# A screen of crystals that contain sodium for a given density

This record asks which of 14 crystals that contain sodium has a density of 7.524 g/cm³, to within 0.200 g/cm³. The density is calculated for one candidate at a time with PET-OMat-S in UPET.

Known values of mean atomic mass for all candidates:

| candidate | structure | mean atomic mass (u) |
|---|---|---|
| Na2WO4 | spinel | 41.97 |
| CsNaNbSe2 | P3m1 | 81.35 |
| Na2AlGaS4 | I-4 | 33.87 |
| Na2MnF4 | I4/mmm | 25.27 |
| NaLiIn2Se4 | C222_1 | 71.93 |
| NaIn3 | Fm-3m | 91.86 |
| NaLi2LaSb2 | P-3m1 | 69.88 |
| NaAlO2 | Pna2_1 | 20.49 |
| NaAuSe | P4/nmm | 99.64 |
| Na2Al2SiGe | P4mm | 33.44 |
| Na6ZnSn2 | C2/m | 48.97 |
| NaHf2FeO6 | I-42m | 53.18 |
| NaSi5 | P-42_1m | 27.24 |
| Na3In2CoO6 | C2/m | 37.79 |

Among crystals that contain sodium, a higher mean atomic mass has mostly gone with a higher density in earlier results. The search used this as a guide.

The first candidate is CsNaNbSe2, with a density of 4.571 g/cm³.

Too low. Moving to a higher mean atomic mass, the search takes NaAuSe, at 99.64 u, which returns 7.506 g/cm³.

The search ends with this crystal, whose result is within the tolerance.